The aim of this search is to find the share of Se replaced by Sb at which the lattice parameter c of AgBiSe2 (R-3m) reaches 20.139 Å, within 0.050 Å. Each run is a PET-MAD-S 1.6 calculation in UPET. Only the settings 0, 7.14, 12.5 and 25 % can be computed.

A first run is made at 7.14 %. It gives 19.904 Å. The value is too low. Since one run alone does not tell which direction raises it, a second run follows at 12.5 %, giving 20.011 Å.

The last two results define a straight line that reaches the target at about 18.9 %. Since the closest setting available is 25 %, the next run uses it and gives 20.238 Å. Since 12.5 % and 25 % are neighbours among the available settings and their results bracket 20.139 Å without either being within the tolerance, no setting satisfies the search. The best available is 25 %, at 20.238 Å. Linear interpolation gives about 19.5 % for the target.

The runs discussed so far appear below, listed in the order in which they were made.

```
share replaced (%)   c (Å)
7.14                19.904
12.5                20.011
25                  20.238
```